To find the share of As replaced by P that brings the lattice parameter a of AlGaIn2As4 (Cm) to 13.6396 Å within 0.0200 Å, a series of PBEsol calculations was run in the unnamed plane-wave code. Calculations are, however, available only at 0, 25, 75 and 100 %, so the answer must be drawn from these settings alone.

A first calculation at 75 % produces 13.3897 Å.

The value falls short of the target. Since one run alone does not reveal the direction of change, a further calculation is performed at 25 %, yielding 13.6389 Å. As this is within the tolerance of the target, the search is complete, having required two runs in all.